Among 10 crystals of space group Imma, one with a density of 4.8 g/cm³ to within 0.3 g/cm³ is sought. Candidates are calculated one after another, using PET-OMAD-S in UPET 0.3.1. The following table lists the mean atomic mass, already known, for each candidate.

```
candidate  mean atomic mass (u)
HfWC2                      96.6
ZrAlCu                     60.6
Ti4SiC                     38.6
ZrSi2N4                    29.1
Hf4SiC                    125.7
ScAlGa                     47.2
MgAl                       25.6
LaGaSe3                    89.1
WSe3                      105.2
Si2Sn                      58.3
```

For crystals of space group Imma, earlier results indicate that the density is mostly higher where the mean atomic mass is higher. This trend is used to select the next candidate. Hf4SiC is calculated first. Its density is 11.2 g/cm³. Since the value exceeds the target, the search moves to a lower mean atomic mass and takes ZrAlCu (60.6 u). Its result is 6.3 g/cm³. A straight line through the last two results places the target at a mean atomic mass of about 40.7 u. Of the remaining candidates, Ti4SiC comes closest, at 38.6 u, and gives 4.2 g/cm³. The last two results, taken on a straight line, reach the target at a mean atomic mass of approximately 44.9 u. The candidate closest to this value is ScAlGa (47.2 u), for which the result is 4.6 g/cm³. The result agrees with the target of 4.8 g/cm³ within the tolerance, and this crystal is therefore the one that was sought.